To locate the strain along [110] under uniaxial stress at which ZrAg (P4/nmm) attains a volume per atom of 20.44 Å³ within 0.02 Å³, we performed PET-MAD-S 1.6 calculations in UPET at several settings. Only the settings 0, +1.2, +2.4 and +3.6 % are admissible in the runs, which means that the search proceeds over these values alone.

Starting at +1.2 %, we obtain 20.22 Å³. As the current result is too low and stretching a crystal usually gives it more volume, the search continues on the side this indicates, with +2.4 %. That run gives 20.33 Å³. Fitting a straight line to the last two results suggests a setting of about +3.6 %. The run at +3.6 %, which is closest to this estimate, gives 20.45 Å³. The result therefore agrees with the target of 20.44 Å³ within the tolerance, and no further runs are needed.